The aim is to identify which of 12 crystals of three elements has a volume per atom of 24.55 Å³, within 0.40 Å³. The volume per atom is calculated for one candidate at a time, using r2SCAN+D3(BJ) in VASP.

The following table lists the candidates and their known mean atomic mass.

| candidate | structure | mean atomic mass (u) |
|---|---|---|
| ReWS4 | C2/m | 83 |
| WSnS4 | P-3m1 | 72 |
| Hf2CS2 | I4/mmm | 87 |
| ReMo3S8 | Pmm2 | 61 |
| TaSnS4 | P-3m1 | 71 |
| ErAuSn | half-Heusler | 161 |
| ZnHgSe2 | C2/m | 106 |
| InAlSb2 | P-4m2 | 96 |
| SiPbAs2 | R3m | 96 |
| W2SeS3 | Pm | 90 |
| W2Se3S | Pmm2 | 106 |
| B6SbN5 | P-6m2 | 21 |

Earlier results for crystals of three elements show that those with a higher mean atomic mass mostly have a larger volume per atom. This relation is used to guide the choice of candidates. For ReWS4, the first crystal considered, the calculation gives 17.80 Å³. This is too low, so a crystal with a higher mean atomic mass is chosen next: ZnHgSe2, with a mean atomic mass of 106 u. It gives 21.68 Å³. As the result is too low, a candidate with a higher mean atomic mass is taken next. For ErAuSn (161 u), the calculation gives 24.41 Å³. This is the crystal that was sought, and the search concludes here.